The aim was to find which of 12 crystals that contain titanium had a formation energy of -1.890 eV/atom, within 0.050 eV/atom. The formation energy was calculated for one candidate at a time with PET-OMat-S in UPET 0.3.1. Each candidate's mean nearest-neighbour distance, as obtained in earlier calculations, is given in the following table.

| candidate | structure | mean nearest-neighbour distance (Å) |
|---|---|---|
| HfTiSi2 | P4/mmm | 2.619 |
| HfTi3AlN3 | P-3m1 | 2.221 |
| TiNbSiC | R3m | 2.294 |
| Ti4WC5 | R-3m | 2.164 |
| TiVSi2Ge2 | C2 | 2.554 |
| TiAlNiCu | P4mm | 2.540 |
| ZrTiS2 | P4mm | 2.553 |
| ZrHfTi2Si4 | Pmmm | 2.629 |
| TiTa2 | P-3m1 | 2.824 |
| TiGe2 | I4/mmm | 2.756 |
| ScTiN2 | Pmmn | 2.151 |
| TiCoBi | half-Heusler | 2.612 |

For crystals that contain titanium, earlier results indicated that the formation energy was mostly higher when the mean nearest-neighbour distance was larger. Candidates were picked on that basis.

For ZrHfTi2Si4, the first candidate, the result was -0.490 eV/atom. The result lay above the target. The next candidate, ScTiN2, had a smaller mean nearest-neighbour distance (2.151 Å) and gave -1.873 eV/atom. With this result inside the tolerance, the crystal was identified and no further candidates were examined. The search used two runs.